Sought is the one among 11 crystals that contain nickel whose density equals 8.475 g/cm³ within 0.100 g/cm³. Each candidate is calculated in turn with MACE-MPA-0 using MACE 0.3.16.

For each candidate, the table gives the known mean atomic mass.

```
candidate    structure  mean atomic mass (u)
Mn2Zn3Ni        P4/mmm                 60.78
AlNi6Ru         P4/mmm                 60.03
VNi2Sn         Heusler                 71.76
Ni2O3             R-3c                 33.08
Ni6Sn2C          P-62m                 66.84
Ni2As            P-62m                 64.10
Fe2CoNi8Pd      P4/mmm                 62.22
CoNiMo2Si8        P2/m                 44.52
Ta3Ni3SiGe2        P-6                 99.14
InNi2Sb           P2_1                 88.49
TiNiSiGe        Pmn2_1                 51.82
```

For crystals that contain nickel, earlier results point to a trend: a higher mean atomic mass mostly comes with a higher density. The choice of candidates follows it.

The first candidate is InNi2Sb, with a density of 8.749 g/cm³.

This is too high, so a crystal with a lower mean atomic mass comes next: VNi2Sn, whose mean atomic mass is 71.76 u. It gives 8.617 g/cm³.

Next is TiNiSiGe, with a mean atomic mass of 51.82 u, closest among the remaining candidates to the estimate of 53.76 u from a straight line through the last two results. It gives 6.281 g/cm³.

A straight line through the last two results puts the target at a mean atomic mass of about 70.55 u. Of the candidates left, Ni6Sn2C comes nearest (66.84 u), and it gives 8.926 g/cm³.

The last two results, joined by a straight line, point to a mean atomic mass of about 64.28 u. Taking Ni2As (64.10 u), the closest remaining, gives 8.425 g/cm³.

With this crystal found, the search is complete after five runs.